# Search over pressure for a chosen lattice parameter a in Al4As3N (Amm2)

Runs with r2SCAN in VASP 6.6.1 are used to find the pressure at which Al4As3N (Amm2) has a lattice parameter a of 3.748 Å, to within 0.006 Å. Calculations are available only at the following settings: 0, 2, 4, 6 and 8 GPa.

A first calculation at 0 GPa gives 3.782 Å. It is known that pressure usually shortens the lattice parameters. With the current value too high, the next run therefore uses 2 GPa and returns 3.749 Å. This value is acceptable, being within the tolerance, and the search concludes with two runs in all.